Biaxial strain in its plane required for a target ionisation energy in ZnCl2 (single layer)

The question is which biaxial strain in its plane brings the ionisation energy of ZnCl2 (single layer) to 7.770 eV, within 0.008 eV. Calculations with LDA in CP2K answer it. Runs are available only at -0.75, 0, +0.75 and +1.5 %.

First run, at +1.5 %: 7.936 eV.

Run one sat at the edge of the available settings and came out too high. With one side left to search, 0 % is next. Result: 7.826 eV.

The last two runs, joined by a straight line, put the target near -0.76 %. The run at -0.75 %, the closest setting available, gives 7.766 eV.

The result lies within tolerance. Total: three runs.